Searching among crystals that contain mercury for a chosen longitudinal speed of sound

Using UPET with PET-OMat-S, we calculate the longitudinal speed of sound of 13 crystals that contain mercury one at a time, until one reaches 3.4 km/s within 0.1 km/s.

For reference, we list the mean nearest-neighbour distance of each candidate. These values come from earlier calculations.

| candidate | structure | mean nearest-neighbour distance (Å) |
|---|---|---|
| ZnCdHgSe3 | P3m1 | 2.5927 |
| Ti2HgSn | Pmmm | 2.9829 |
| Hg4SeS3 | P-43m | 2.6175 |
| MgCdHg2Te3S | Amm2 | 2.7061 |
| CdHgTeSe | Pmm2 | 2.7570 |
| Hg2PdPt3Te6 | P-3m1 | 2.7049 |
| Zn5Hg2Te6S | R3m | 2.6516 |
| KNdMgHg | F-43m | 3.4346 |
| CuHgSeS | P3m1 | 2.4162 |
| MgAg2HgAs2S6 | P1 | 2.3745 |
| Mg3HgSe2S2 | Cmm2 | 2.5260 |
| Ag2HgGeTe3Se | Aem2 | 2.6437 |
| Mg3HgS4 | P3m1 | 2.4846 |

For crystals that contain mercury, earlier results suggest a simple trend: the mean nearest-neighbour distance and the longitudinal speed of sound tend to move in opposite directions, so a larger mean nearest-neighbour distance mostly means a lower longitudinal speed of sound. We let this trend guide the search.

The first candidate is Hg4SeS3, and its longitudinal speed of sound comes out as 3.1 km/s. That lies below the target, so we look for a smaller mean nearest-neighbour distance. The choice is Mg3HgS4, whose mean nearest-neighbour distance is 2.4846 Å, and the result is 4.7 km/s. A linear estimate gives a mean nearest-neighbour distance of about 2.5926 Å. Among the remaining candidates, ZnCdHgSe3 comes closest at 2.5927 Å. It gives 3.4 km/s. Since this falls within the tolerance, this crystal is the answer, found after three runs.